Problem: determine the thickness of a film with (010) faces that gives NbAlO4 (Pnc2) an electron affinity of 3.9 eV ± 0.1 eV. Method: HSEsol, as run in the unnamed code. All calculations used structures previously relaxed with PBEsol. The setting can take only the values 4.6, 6.9, 9.2 and 11.5 Å, and each run uses one of these.

We begin at 4.6 Å, which yields 4.5 eV. An extreme setting was used first, and the value it produced is above the target. Because no setting lies further out, the search proceeds inward to 6.9 Å, which gives 4.4 eV. Since the last step did not go far enough, the search proceeds to 9.2 Å, where the result is 4.2 eV. The change was in the right direction but too small. Going on to 11.5 Å gives 3.9 eV. The run at 11.5 Å gives 3.9 eV, close enough to 3.9 eV. The search ends here after four runs.